We search 13 crystals that contain yttrium for a band gap of 4.6 eV, within 0.2 eV. Each candidate is calculated in turn with PBEsol in Quantum ESPRESSO.

The table below lists the mean nearest-neighbour distance of each candidate from earlier calculations.

```
candidate          mean nearest-neighbour distance (Å)
Y2HfSiO7 (Cm)                                     1.85
Y3InN4 (Pm-3m)                                    2.41
YAlN2 (P4/mmm)                                    2.28
CsYTe2 (R-3m)                                     3.24
YAl2Si2 (P-3m1)                                   2.58
YAl2InO6 (R32)                                    1.94
Na3YCl6 (Fm-3m)                                   2.81
LaYTa2O8 (C2)                                     1.98
Y4P2O3 (P-6m2)                                    2.40
YPb3 (Cu3Au type)                                 3.40
YP (rock salt)                                    2.80
YTi2AgO6 (Pmn2_1)                                 1.98
LaYSc2O6 (P3m1)                                   2.20
```

For crystals that contain yttrium, a larger mean nearest-neighbour distance mostly goes with a smaller band gap. The choice of candidate follows this.

The first candidate is LaYTa2O8. Its band gap comes out at 4.0 eV. This is too low. A crystal with a smaller mean nearest-neighbour distance is next: Y2HfSiO7, with 1.85 Å. It gives 4.6 eV. This is the crystal sought. The search ends after two runs.